Our goal is a volume per atom of 12.862 Å³, within 0.400 Å³, among 8 crystals that contain platinum. We compute the volume per atom of one candidate after another with PBE in the unnamed plane-wave code.

We already know the mean atomic mass of every candidate, as the table shows.

```
candidate	structure	mean atomic mass (u)
FePt	P4/mmm	125.46
ZnPt3S4O2	Amm2	81.09
PtWSe2S2	Imm2	100.16
PtIr3Si3Ge	Pm	116.08
MnFe2Ni7Pt2	Pmm2	80.64
Ba2AuPtAs2	P-6m2	136.09
Y2ZnPt	P4/mmm	109.57
Al4Pt3Ir	R3	110.67
```

The choice follows a trend seen in earlier results for crystals that contain platinum. Those with a higher mean atomic mass mostly have a larger volume per atom. For Y2ZnPt, our first candidate, the volume per atom is 22.193 Å³. The value is too high. Next comes MnFe2Ni7Pt2, whose mean atomic mass of 80.64 u is lower, and it gives 12.132 Å³. Linear estimate: a mean atomic mass of about 82.74 u. Among the remaining crystals, ZnPt3S4O2 (81.09 u) comes nearest, and its result is 16.119 Å³. After three runs, we stop the search. The rule and the results point to a mean atomic mass between 80.64 u and 81.09 u, and no candidate we have not yet tried lies in that window. MnFe2Ni7Pt2 comes closest, with 12.132 Å³.